In this exercise, the work function of 10 films that contain gallium is calculated one at a time with PBEsol in GPAW 26.7.0 until one comes within 0.020 eV of 4.293 eV. Before starting, look at the mean nearest-neighbour distance of the candidates, which earlier calculations provide:

\begin{tabular}{lrrr}
\hline
candidate & crystal structure & film & mean nearest-neighbour distance (Å) \\
\hline
GaFe3(111) & Cu3Au type & 6.2 Å & 2.5038 \\
Zr5Ti3Ga2(100) & – & 8 Å, Ga at the surface & 2.8434 \\
Al2Ga(100) & C2/m & 21.1 Å & 2.8283 \\
GaRu2Bi(001) & P2\_1 & 10.1 Å & 2.5674 \\
ZnAl2Ga2Pt(010) & R3m & 8.4 Å & 2.5092 \\
GaCu2Bi(11-20) & P-6m2 & 6.1 Å & 2.5216 \\
ZrTa2Ga9(100) & C2/m & 20.7 Å & 2.6582 \\
AlGa(10-10) & R-3m & 5.0 Å & 2.6226 \\
GaIn4Te5(100) & C2/m & 6.2 Å & 2.8894 \\
ScGa4Mo2(101) & I4/mmm & 12.3 Å & 2.5985 \\
\hline
\end{tabular}

For films that contain gallium, the mean nearest-neighbour distance and the work function mostly move in opposite directions in earlier results, with a larger mean nearest-neighbour distance going with a smaller work function. The choice below follows this.

The search begins with GaCu2Bi(11-20), whose work function is 4.515 eV.

The result is too high, so the search moves to a larger mean nearest-neighbour distance. For ScGa4Mo2(101), with 2.5985 Å, the value is 4.620 eV.

For ScGa4Mo2(101), the value moved the wrong way. The mean nearest-neighbour distance alone does not decide the outcome, so we keep going. With the value above the target, ZrTa2Ga9(100) is chosen for its larger mean nearest-neighbour distance of 2.6582 Å. It yields 4.294 eV.

This crystal matches the target of 4.293 eV within the tolerance, so it is the one we were looking for.